Which of the crystals that contain indium comes closest to the wanted elastic constant C12

Among 10 crystals that contain indium, one is sought whose elastic constant C12 equals 24.72 GPa to within 0.50 GPa. Candidates are calculated one by one with PBE+D4 in CP2K 2026.2. The table lists the formation energy of each candidate, taken from earlier calculations.

```
candidate  structure  formation energy (eV/atom)
In3SbP2         P3m1                     -0.1094
NaSrIn3P4      P-43m                     -0.2685
GaInS2         P-6m2                     -0.6672
AlIn2Sb2P       P3m1                     -0.1155
In3AsP2        I-4m2                     -0.1898
GaInSe2        P-6m2                     -0.5054
In4SbAsP2      P-4m2                     -0.1274
In2SeS         P-6m2                     -0.5627
In4TeSe2S       P3m1                     -0.4582
InSbSe3          R3m                     -0.3933
```

In earlier results for crystals that contain indium, the formation energy and the elastic constant C12 mostly rise together: a higher formation energy comes with a higher elastic constant C12. The search uses this. The first candidate is In3SbP2. Its elastic constant C12 comes out as 38.12 GPa. This is too high, so a crystal with a lower formation energy is next: In2SeS, with -0.5627 eV/atom. It gives 24.90 GPa. The result matches the target of 24.72 GPa within the tolerance. This crystal is the one looked for.